This search looks for the strain along [0001] under uniaxial stress giving LuF3 (P-3m1) a volume per atom of 13.471 Å³, with a tolerance of 0.020 Å³. Each run is a SevenNet-0 calculation in SevenNet 0.13.0. Only -3.6, -2.4, -1.2 and 0 % are on offer as run settings.

We begin at 0 %, which gives 13.762 Å³. Current result too high. Physically, stretching a crystal usually gives it more volume. That points towards -1.2 %, which returns 13.620 Å³. Drawing a straight line through the last two points puts the target near -2.5 %. We run the nearest available setting, -2.4 %, and get 13.477 Å³. Inside the tolerance, so no further runs are needed. Three runs in all.